Using GPAW 26.7.0 with PBEsol, we search for the biaxial strain in its plane at which the film height of GeSe (single layer) equals 2.616 Å within 0.007 Å. The set of available settings is limited to -3, -1.5, 0, +1.5 and +3 %.

We start at 0 %, which gives 2.652 Å. The result is above the target. To find which way to go, we make a second run at +1.5 %, which gives 2.616 Å. This result is close enough to the target, so no further runs are needed.